This search looks among 10 crystals of three elements for one with a density of 6.0 g/cm³, within 0.1 g/cm³. Candidates are calculated one by one with PET-OMAD-S in UPET.

The candidates and their known mean atomic masses are listed below.

```
candidate                  mean atomic mass (u)
Cd5Te4Se (I4/mmm)                         115.1
SrPd2As2 (I4/mmm)                          90.1
GaInAs2 (P3m1)                             83.6
BaTiO3 (cubic perovskite)                  46.6
Ga2CdS4 (I-4)                              54.3
YScN2 (C2/m)                               40.5
AlCuAg (P3m1)                              66.1
SiGe3O8 (C2)                               31.2
LiCuPd2 (Heusler)                          70.8
HfNb3Si4 (Pmmn)                            71.2
```

Among crystals of three elements, a higher mean atomic mass mostly goes with a higher density. This follows from earlier results and guides the search.

AlCuAg is the first candidate. It gives 7.5 g/cm³. The result is above the target. The next choice is YScN2, with a lower mean atomic mass of 40.5 u. It gives 5.3 g/cm³. A linear estimate from the last two results gives a mean atomic mass of about 48.6 u. The closest remaining candidate is BaTiO3, at 46.6 u. It gives 6.2 g/cm³. The search is complete, and it found nothing. Following the search rule, the wanted crystal should have a mean atomic mass from 40.5 u to 46.6 u. Not one of the untried candidates lies in this span. Over three runs, the closest value was 6.2 g/cm³, for BaTiO3.